### Locating, among crystals of space group Cm that contain antimony, a crystal of given bulk modulus

Among 10 crystals of space group Cm that contain antimony, I looked for one with a bulk modulus of 48 GPa within 1 GPa, calculating the bulk modulus with PET-MAD-S 1.6 in UPET for one candidate at a time. Earlier calculations provide the formation energy for each of the candidates. These values are collected in the table below.

| candidate | formation energy (eV/atom) |
|---|---|
| Al5In2Sb4AsP2 | −0.35 |
| Al3GaInSb5 | −0.25 |
| Al6Sb5As | −0.30 |
| Al2Ga3In3Sb8 | −0.23 |
| In4SbAsP2 | −0.30 |
| Ga5InSb6 | −0.21 |
| Al3Ga3BiSb3As2 | −0.29 |
| AlGa4Sb4As | −0.27 |
| Ga5SbAs4 | −0.39 |
| Al2GaSb2As | −0.34 |

The choice of candidates was guided by earlier results for crystals of space group Cm that contain antimony, in which a higher formation energy was mostly accompanied by a lower bulk modulus.

1. The first candidate was In4SbAsP2, for which I obtained a bulk modulus of 56 GPa.
2. The result lies above the target, which calls for a higher formation energy. I took Ga5InSb6, at −0.21 eV/atom, and its calculation gave 47 GPa.

I find that Ga5InSb6 satisfies the target with 47 GPa, reached after two runs in total.